# Selecting a crystal by density among crystals of space group Fm-3m that contain molybdenum

EAM calculations in LAMMPS 22 Jul 2025 are run one candidate at a time to find which of 11 crystals of space group Fm-3m that contain molybdenum has a density of 8.7 g/cm³, within 0.3 g/cm³. Below, the known mean atomic mass is given for each candidate.

```json
[
  {"candidate": "TaMo3", "mean atomic mass (u)": 117.2},
  {"candidate": "NiMo3", "mean atomic mass (u)": 86.6},
  {"candidate": "Ti3Mo", "mean atomic mass (u)": 59.9},
  {"candidate": "AgMo3", "mean atomic mass (u)": 98.9},
  {"candidate": "Au3Mo", "mean atomic mass (u)": 171.7},
  {"candidate": "W3Mo", "mean atomic mass (u)": 161.9},
  {"candidate": "Ta3Mo", "mean atomic mass (u)": 159.7},
  {"candidate": "WMo3", "mean atomic mass (u)": 117.9},
  {"candidate": "AuMo3", "mean atomic mass (u)": 121.2},
  {"candidate": "Fe3Mo", "mean atomic mass (u)": 65.9},
  {"candidate": "TiMo3", "mean atomic mass (u)": 83.9}
]
```

In earlier results for crystals of space group Fm-3m that contain molybdenum, crystals with a higher mean atomic mass mostly show a higher density, and the candidates are chosen accordingly.

W3Mo is the first candidate. Its density is 16.9 g/cm³. Since the result is too high, Fe3Mo is chosen for its lower mean atomic mass (65.9 u). It gives 8.8 g/cm³. This matches the target of 8.7 g/cm³ within the tolerance, and after two runs the crystal sought has been found.